This section describes a search among 11 crystals that contain zirconium for a maximum zone-centre phonon frequency without LO shift of 718.7 cm⁻¹, allowing 20.0 cm⁻¹. Candidates are calculated one at a time with PET-OMat-S in UPET. The following table gives the mean nearest-neighbour distance for each candidate. All values come from earlier calculations.

| candidate | mean nearest-neighbour distance (Å) |
|---|---|
| ErZrC4 (Pmmm) | 1.904 |
| ZrTi2NbSi4 (Cmmm) | 2.633 |
| Zr2HfGa (Heusler) | 2.989 |
| ZrNb3Si4 (Pmm2) | 2.621 |
| ZrBrCl (P4/nmm) | 2.848 |
| Sr2ZrTaO6 (P4/mmm) | 2.212 |
| Zr2Rh (I4/mcm) | 2.809 |
| ZrCdSbN (P3m1) | 2.280 |
| ZrRuWN3 (P-6) | 2.115 |
| ZrV3N4 (Cmmm) | 2.097 |
| ZrHfO4 (Pc) | 2.075 |

For crystals that contain zirconium, earlier results indicate that the maximum zone-centre phonon frequency without LO shift is mostly lower where the mean nearest-neighbour distance is larger. The choice of candidates follows this trend. Starting with ZrTi2NbSi4, we obtain a maximum zone-centre phonon frequency without LO shift of 383.6 cm⁻¹. Since the value is too low, we choose ZrRuWN3, which has a smaller mean nearest-neighbour distance of 2.115 Å. The calculation yields 653.9 cm⁻¹. A straight line through the last two results puts the target at a mean nearest-neighbour distance of about 1.991 Å. Of the candidates left, ZrHfO4 comes nearest, at 2.075 Å, and it gives 735.3 cm⁻¹. The search ends with ZrHfO4, whose value of 735.3 cm⁻¹ meets the target after three runs.